Using PBE in GPAW, we search for the biaxial strain in the (001) plane at which the band gap of Ba2TiSnO6 (P4mm) comes to 2.172 eV, allowing a deviation of 0.010 eV. The setting must come from the list -1, -0.5, 0, +0.5 and +1 %, as these are the only values at which a run is possible.

We start the search at 0 %, which gives 2.285 eV. This value is too high, and one run does not tell us which way to go, so we add a second run at -0.5 %. It gives 2.342 eV. The last two runs, joined by a straight line, point to roughly +0.99 %. We choose +1 %, the nearest available setting, and find 2.172 eV. This lies within the tolerance, and the search ends after three runs.